Among 14 crystals of two elements, I searched for one with an elastic constant C44 of 144 GPa, within 8 GPa. The calculations used GFN1-xTB in tblite, one candidate per run. From earlier calculations we have the volume per atom for each candidate:

```
candidate,structure,volume per atom (Å³)
SiC4,R-3m,7.68
Ge5Sn7,P3m1,29.63
Si5Ge7,P3,23.31
TiC,rock salt,9.80
SiGe11,P3m1,24.13
AlAs,zinc blende,21.68
Si3Sn13,P3m1,31.78
Ge7Pb,P3m1,26.18
TiC,zinc blende,11.97
Ge7Pb,I-42m,26.08
Si3C5,P-43m,9.65
BAs,wurtzite,13.07
Si7Sn,P-43m,22.96
SiSn4,R-3m,31.41
```

I went by a trend seen in earlier results for crystals of two elements. Those with a larger volume per atom mostly have a lower elastic constant C44.

I started with Si5Ge7, which gives 29 GPa. This falls short. Si3C5 has a smaller volume per atom, 9.65 Å³, so I tried it next. It gives 216 GPa. Joining the last two results with a straight line, the target falls at a volume per atom of about 14.91 Å³. Of the remaining crystals, BAs is closest, at 13.07 Å³. It gives 109 GPa. The last two results, on a straight line, reach the target at a volume per atom near 11.95 Å³. Among the candidates left, TiC (zinc blende) is nearest with 11.97 Å³. It comes out at 43 GPa. With TiC (zinc blende), the rule of thumb failed. Other factors besides volume per atom matter here. Since the value falls short of the target, TiC (rock salt) is chosen next for its smaller volume per atom of 9.80 Å³. Result: 139 GPa. That settles it, after five runs in total.